Calculations with PET-OMat-S in UPET are used to find the thickness of a film with (11-20) faces that brings the surface energy of InAlN2 (P3m1) to 1.294 J/m², within 0.009 J/m². Calculations can be done at 5, 6.6, 8.3 and 9.9 Å and at no other setting.

A first calculation at 8.3 Å yields 1.334 J/m². The value is too high. Since a single run does not show the direction, a second one follows at 6.6 Å and gives 1.346 J/m². The last step went the wrong way, so the next run is at 9.9 Å, on the other side. It gives 1.299 J/m². This is within the tolerance, and the search ends.